Using PET-MAD-S 1.6 in UPET, we calculated the mean nearest-neighbour distance of one candidate at a time, looking among 8 crystals of three elements for a value of 2.26 Å within 0.03 Å.

The known mean atomic mass of each candidate is given below.

```
candidate         mean atomic mass (u)
LuAuGe (P6_3mc)                  148.2
In6PN5 (Cm)                       65.8
HgPb2Se3 (P-3m1)                 142.0
Pb4TeSe3 (C2/m)                  149.2
Zr2NbN3 (Immm)                    52.9
GaIn6P7 (R3m)                     69.7
Al2InN3 (I4/mmm)                  35.1
Nb2AsP (Imm2)                     72.9
```

The choice was guided by earlier results for crystals of three elements: among them, a higher mean atomic mass mostly came with a larger mean nearest-neighbour distance.

1. Starting with LuAuGe, we found a mean nearest-neighbour distance of 2.70 Å.
2. Since the last result was too high, a candidate with a lower mean atomic mass was taken. For Nb2AsP (72.9 u), 2.56 Å was obtained.
3. The last value exceeded the target, so Al2InN3, with its lower mean atomic mass of 35.1 u, was calculated next, giving 2.01 Å.
4. From the last two results, a linear estimate gave a mean atomic mass of about 52.3 u. Of those not yet calculated, Zr2NbN3 was nearest at 52.9 u. It gave 2.26 Å.

The result was within the tolerance of the target, which identified this crystal as the one sought.